Which of 14 crystals that contain caesium has a band gap of 3.384 eV, to within 0.200 eV? We calculate the band gap one candidate at a time with PBE in Quantum ESPRESSO. The formation energy of each candidate is known from previous calculations and is given in the table.

| candidate | structure | formation energy (eV/atom) |
|---|---|---|
| Cs2CdHgH6 | Fm-3m | 0.0758 |
| CsPbBr3 | cubic perovskite | -1.3987 |
| Cs3KSe6 | Cm | -0.8242 |
| Cs2Zn3SN2 | P6/mmm | -0.1368 |
| Cs4Sn3PbI12 | I4/m | -1.0936 |
| CsMn2Bi2 | I4/mmm | 0.0869 |
| CsRbSr2Cl6 | Amm2 | -2.3480 |
| Cs3NbO8 | I-42m | -1.4080 |
| Cs6ZnCdBr10 | I-42m | -1.6260 |
| CsKNaScF6 | Pmmm | -3.2582 |
| CsLiCuF4 | P4/mmm | -2.1751 |
| CsTlBr2 | P-3m1 | -1.3914 |
| CsCl | zinc blende | -1.9316 |
| CsClO4 | F-43m | -0.6509 |

Among crystals that contain caesium, a higher formation energy has in earlier results mostly gone with a smaller band gap, and we use this to pick the next candidate.

For CsKNaScF6, the first candidate, the band gap is 4.825 eV.

This is too high, so we go to a crystal with a higher formation energy: CsRbSr2Cl6, whose formation energy is -2.3480 eV/atom. It gives 5.203 eV.

The rule of thumb fails for CsRbSr2Cl6, whose result lies further from the target. So the formation energy is only part of the story, and we go on. Since the value is too high, we move to CsPbBr3, which has a higher formation energy (-1.3987 eV/atom). The result is 1.791 eV.

A straight line through the last two points reaches the target at a formation energy near -1.8419 eV/atom. The best match left is CsCl, with a formation energy of -1.9316 eV/atom, which gives 4.332 eV.

A straight line through the last two results puts the target at a formation energy of about -1.7328 eV/atom. Of the crystals left, Cs6ZnCdBr10 comes nearest, at -1.6260 eV/atom, and gives 3.252 eV.

This is the crystal we were after, which ends the search after five runs.